The aim was to identify which of 10 crystals of space group P4/mmm had a volume per atom of 13.730 Å³ within 0.100 Å³. Candidates were calculated one after the other with WC in Quantum ESPRESSO 7.5.

The table below gives the known mean atomic mass of each candidate.

```json
[
  {"candidate": "GaAlN2", "mean atomic mass (u)": 31.2},
  {"candidate": "TiTaC2", "mean atomic mass (u)": 63.2},
  {"candidate": "NiAu", "mean atomic mass (u)": 127.8},
  {"candidate": "CuAu", "mean atomic mass (u)": 130.3},
  {"candidate": "VRuSi2", "mean atomic mass (u)": 52.0},
  {"candidate": "CaCuO2", "mean atomic mass (u)": 33.9},
  {"candidate": "HfTaC2", "mean atomic mass (u)": 95.9},
  {"candidate": "ZrTaC2", "mean atomic mass (u)": 74.0},
  {"candidate": "Ba2TiSnO6", "mean atomic mass (u)": 53.7},
  {"candidate": "InAlN2", "mean atomic mass (u)": 42.5}
]
```

For crystals of space group P4/mmm, earlier results indicated that the volume per atom was mostly larger when the mean atomic mass was higher. The choice of candidates followed this trend. For HfTaC2, calculated first, the volume per atom came out as 11.596 Å³. This result was too low, so a crystal with a higher mean atomic mass was taken next: CuAu, with 130.3 u, gave 14.276 Å³. The last two results, joined by a straight line, pointed to a mean atomic mass of about 123.3 u. Among those left, NiAu was closest at 127.8 u, and it gave 13.762 Å³. The search among crystals ended here, as this candidate matched the target within the tolerance.